Among 14 crystals that contain cadmium, we want one whose band gap is 1.4 eV, within 0.1 eV. The band gap comes from HSE06@PBE calculations in GPAW, one crystal at a time. Before these calculations, the structures were relaxed with a different method, PBE. The mean atomic mass of each candidate is already known. It is listed below.

| candidate | structure | mean atomic mass (u) |
|---|---|---|
| ZnCd3Se4 | P3m1 | 89.81 |
| Mg5Cd3Se3S5 | Cm | 53.50 |
| In2CdTe2Se2 | Aem2 | 107.88 |
| Zn3CdSe4 | Pmm2 | 78.05 |
| Mg2Zn2Cd2SO5 | Cm | 43.02 |
| Zn2CdHgSe4 | P-42m | 94.96 |
| Cd4SeS3 | P-43m | 78.10 |
| ZnCdW2O8 | P2 | 56.12 |
| Mg6ZnCdO8 | P4/mmm | 28.23 |
| Cd2P3Cl | C2/c | 58.87 |
| MgCd3Te2Se2 | P3m1 | 96.83 |
| Mg3CdO4 | Cm | 31.17 |
| Zn5CdO6 | Cm | 44.61 |
| CdHOF | P6_3mc | 37.10 |

We use a trend from earlier results. In crystals that contain cadmium, a higher mean atomic mass usually comes with a smaller band gap.

Candidate 1 is CdHOF. We get a band gap of 3.8 eV. This is too high. So we pick a crystal with a higher mean atomic mass: Zn2CdHgSe4, with 94.96 u. It gives 1.1 eV. A linear estimate from the last two results gives a mean atomic mass of about 88.53 u. Among the crystals left, ZnCd3Se4 is nearest, at 89.81 u. It gives 1.4 eV. This value is close enough to 1.4 eV. We have found our crystal.